This search targets a reflectance at 589 nm of 38 % (within 1 %) among 11 crystals of two elements. I calculate candidates one by one with r2SCAN+rVV10 in VASP. The table gives the minimum direct gap of every candidate, as obtained in earlier calculations.

```
candidate          minimum direct gap (eV)
Mg2C3 (Pnnm)                          2.96
CO2 (Cmce)                            7.77
AuCl3 (P2_1/c)                        1.49
WSe2 (P6_3/mmc)                       1.61
Te2C (Cmce)                           0.95
Se2C (Cmce)                           2.25
ZrS2 (CdI2 type)                      1.81
PbS (Cmcm)                            1.46
GeH4 (P2_12_12_1)                     6.34
CdS (rock salt)                       2.38
PbO (Pbcm)                            2.66
```

I guide the selection by a trend seen in earlier results for crystals of two elements: a larger minimum direct gap mostly comes with a lower reflectance at 589 nm. CdS is calculated first and gives 26 %. The result falls short of the target. I therefore choose Te2C, whose minimum direct gap is smaller at 0.95 eV, and obtain 41 %. The last two results, joined by a straight line, place the target at a minimum direct gap of roughly 1.24 eV. I take PbS, whose minimum direct gap of 1.46 eV is closest, and obtain 42 %. Contrary to the rule of thumb, PbS lies further from the target, which shows that the minimum direct gap alone does not decide the outcome. Since the value is too high, the next candidate should have a larger minimum direct gap. I take Se2C (2.25 eV), which yields 26 %. A straight line through the last two results puts the target at a minimum direct gap of about 1.66 eV. Of the remaining candidates, WSe2 (1.61 eV) comes closest and gives 38 %. This crystal is the one sought, as its value is close enough to 38 % to meet the tolerance.